### Setting the lattice parameter b of Si2GeO6 (C222) by adjustment of the pressure

At what pressure does the lattice parameter b of Si2GeO6 (C222) come to 8.8162 Å, within a tolerance of 0.0200 Å? This is settled by calculations at the rigid-ion Morse level in LAMMPS. Calculations are, however, available only at 0, 3, 6 and 12 GPa, so the answer must be drawn from these settings alone.

The calculation at 0 GPa returns 9.1489 Å.

3 GPa is the setting taken next. The reasoning is straightforward: the value is at present too high, and pressure usually shortens the lattice parameters. At 3 GPa the calculation gives 9.0661 Å.

A linear estimate from the last two points places the target near 12.1 GPa, so the next run is at 12 GPa, the closest setting available. It gives 8.8034 Å.

This agrees with the target of 8.8162 Å to within the tolerance, and the search ends after three runs.

The runs described above are listed in the table below, in the order in which they were carried out.

```json
[
  {"pressure (GPa)": 0, "b (Å)": 9.1489},
  {"pressure (GPa)": 3, "b (Å)": 9.0661},
  {"pressure (GPa)": 12, "b (Å)": 8.8034}
]
```